## How biaxial strain in the (0001) plane controls the minimum direct gap of AlGaIn2O6 (P-6m2)

For AlGaIn2O6 (P-6m2), the minimum direct gap depends on biaxial strain in the (0001) plane. Which value gives 2.379 eV, within 0.006 eV? rSCAN calculations in GPAW decide. Each crystal structure was first relaxed with PBE, then used in these calculations. For this search, the available settings are -0.5, 0, +0.5 and +1 %. Values in between cannot be calculated.

First try: 0 %. This gives 2.456 eV. Too high, then. With one run, the direction is not yet clear. We try −0.5 % next and get 2.498 eV.

Draw a straight line through the last two results. It hits the target at about +0.92 %. We run the nearest setting, +1 %, and get 2.378 eV. It meets the tolerance. In total the search took three runs.